## Searching crystals that contain phosphorus for a target formation energy

We search 11 crystals that contain phosphorus for a formation energy of -2.81 eV/atom, allowing 0.08 eV/atom. One candidate at a time is calculated with PBE+U in VASP. The volume per atom of every candidate is already known from earlier calculations. The table lists these values.

```
candidate   structure  volume per atom (Å³)
NiPt2P2O10     P2_1/c                  11.8
EuZnP        P6_3/mmc                  22.0
Na2EuP2C       P2_1/c                  23.9
GdFe4P12         Im-3                  13.9
EuRu4P12         Im-3                  15.6
SrGd2Pd6P6       Immm                  17.3
Mn2AsPO8           Pc                  16.4
Mn3CuP2O9         P-1                  12.2
MnCo3P4O16         Pm                  11.7
Mg2CrP2O9        Iba2                  13.3
Mg3NiP2O9        C2/m                  11.4
```

Among crystals that contain phosphorus, a larger volume per atom mostly goes with a higher formation energy, as earlier results show. The search uses this to pick candidates. For the first candidate, MnCo3P4O16, the result is -2.17 eV/atom. This is too high, so the next candidate has a smaller volume per atom: Mg3NiP2O9, at 11.4 Å³. It gives -2.77 eV/atom. Mg3NiP2O9 meets the target with -2.77 eV/atom.